Which share of Se replaced by S gives ZnSe (zinc blende) the right maximum zone-centre vibration frequency

We want to find the share of Se replaced by S at which ZnSe (zinc blende) has a maximum zone-centre vibration frequency of 248.9 cm⁻¹, give or take 10.0 cm⁻¹. To get there, we run PBEsol in VASP 6.6.1. Keep in mind that the choices are 0, 25, 50, 75 and 100 %. We can't do a run at any other setting.

At 75 %, the result is 310.2 cm⁻¹. That's too high, and from one run we can't tell which way to go, so we try 100 %. It gives 322.9 cm⁻¹. The last step went the wrong way, so we try 25 %, on the other side. It gives 286.7 cm⁻¹. Right direction, not enough. Next we try 0 %, further along, and get 215.4 cm⁻¹. No available setting hits the target. The results for 0 % and 25 %, which are next to each other, lie on either side of 248.9 cm⁻¹, but both fall outside the tolerance. The closest is 0 %, with 215.4 cm⁻¹. Linear interpolation between them gives about 12 %.